Task: determine the share of Al replaced by Ga for which the band gap of AlBAsN (P-6m2) equals 0.40 eV to within 0.01 eV, using mBJ calculations in VASP 6.6.1. The crystal structures had previously been relaxed with PBE+D3(BJ). The available settings are 0, 25, 50, 75 and 100 %. Runs cannot be performed anywhere else.

We start at 50 % and obtain 0.30 eV. The value is below the target. With a single run the direction is unknown, so we try 0 %, which gives 0.20 eV.

That was the wrong way. Going to the other side, at 75 %, gives 0.35 eV. The step was in the correct direction yet fell short, so we move further, to 100 %, and obtain 0.40 eV. That is close enough to the target, so we stop here.